### Searching among films that contain barium for a prescribed ionisation energy

The question is which of 13 films that contain barium has an ionisation energy of 7.520 eV, to within 0.100 eV. The ionisation energy is calculated for one candidate at a time with the unnamed plane-wave code at the r2SCAN level. From earlier work, the band gap is available for each of the candidates, and is collected in the following table.

```
candidate          crystal structure                     film  band gap (eV)
Ba2SrS3(100)                       –  11 Å, Ba at the surface           2.10
BaSr2PbO4(11-20)                   –   8 Å, Pb at the surface           3.10
Ba2YNbO6(110)                  Fm-3m                    6.0 Å           2.76
BaSe2(010)                      C2/c                    7.2 Å           1.01
BaZn2P2(100)                  I4/mmm                    7.9 Å           0.63
BaZnF4(010)                   Cmc2_1                   21.8 Å           5.39
BaSrCa2Sb2O(100)                I4mm                    4.8 Å           0.96
BaMoO4(001)                   I4_1/a                    6.3 Å           4.43
BaAgSeF(100)                  P4/nmm                    8.6 Å           1.61
Ba3MoO6(010)                    C2/m                    6.0 Å           2.93
Ba2Cu2O3(100)                   C2/m                    6.5 Å           2.02
Ba6Sr5Pb4S15(100)                  –  11 Å, Pb at the surface           1.47
Ba2Sn3O8(110)                   C2/m                    5.7 Å           2.55
```

Which candidate to try is decided with reference to films that contain barium, for which earlier work shows that a larger band gap is mostly accompanied by a higher ionisation energy.

The first candidate is Ba2Sn3O8(110), whose ionisation energy comes out at 5.030 eV.

This is too low, so a crystal with a larger band gap is taken next: BaZnF4(010), whose band gap is 5.39 eV. It gives 7.538 eV.

The target of 7.520 eV is matched to within the tolerance, and the search among the crystals stops here.